Using PBE in VASP, I searched for the share of Sr replaced by Ba at which the calculated mean nearest-neighbour distance of Sr2I2O (Ibam) equals 2.8970 Å to within 0.0090 Å. Calculations can be carried out only at the following settings: 0, 25, 50, 75 and 100 %.

My first run used 25 % and gave a value of 2.8182 Å. The result is too low, but one point cannot show the direction of change, so I added a run at 50 %. This gave 2.8708 Å.

This step went the right way but fell short, so the next run used 75 %. It gave 2.8972 Å. With this value inside the tolerance, I stopped the search after three runs in total. If I interpolate between the runs, I obtain about 74.8 % as the setting giving exactly 2.8970 Å.